The aim is to identify, among 8 crystals of space group Amm2 that contain fluorine, one with a mean nearest-neighbour distance of 1.95 Å within 0.03 Å. The candidates are calculated one after the other with PET-MAD-S 1.6 in UPET. The following table gives the mean atomic mass of the candidates, which is available before any calculation is made.

```
candidate,mean atomic mass (u)
TaTlF8,53.7
MgCdH3F,26.5
Ag2BrF,78.7
MgCuH3F,18.3
MgZnH3F,18.6
Cs2Pb2Cl5F,87.6
MgHgH3F,41.2
TlSbF8,47.8
```

Earlier results for crystals of space group Amm2 that contain fluorine show that those with a higher mean atomic mass mostly have a larger mean nearest-neighbour distance. This is used to guide the choice of candidates.

The first candidate is MgZnH3F, for which a mean nearest-neighbour distance of 1.84 Å is obtained. The value is too low. The next candidate is therefore MgCdH3F, whose mean atomic mass is higher, at 26.5 u, and for which 1.95 Å is obtained. With 1.95 Å, MgCdH3F meets the target of 1.95 Å, after two runs.